A target density among crystals that contain platinum

We search 15 crystals that contain platinum for one with a density of 7.56 g/cm³, within 0.40 g/cm³. One candidate at a time is calculated with LDA in GPAW 26.7.0. We already know the mean atomic mass of each candidate. These values are listed here.

| candidate | structure | mean atomic mass (u) |
|---|---|---|
| PtSi | Pnma | 111.6 |
| NiPtGe2 | Pmn2_1 | 99.8 |
| Ga2PtRu | P4/mmm | 108.9 |
| YScGa10Pt2 | Pmmm | 87.2 |
| ZrPtSe4 | P-3m1 | 100.4 |
| LiPtSi | half-Heusler | 76.7 |
| NaAgPtH4 | I-4m2 | 47.1 |
| ScPtSb | half-Heusler | 120.6 |
| TiCu2Pt | Heusler | 92.5 |
| PtRu | CsCl type | 148.1 |
| ZnPt3 | Cu3Au type | 162.7 |
| Mn9Fe2Pt | P4/mmm | 66.8 |
| PtRu | P4/mmm | 148.1 |
| PtSi2 | fluorite | 83.8 |
| NiPtGe2 | Pmc2_1 | 99.8 |

The choice is guided by earlier results for crystals that contain platinum. In these, the crystals with a higher mean atomic mass mostly also have a higher density.

The first calculation is for ScPtSb and gives 9.83 g/cm³. Too high. Following the rule of thumb, we pick ZrPtSe4, with a lower mean atomic mass of 100.4 u. The result is 7.79 g/cm³. This result is within the tolerance, so this is the crystal being sought.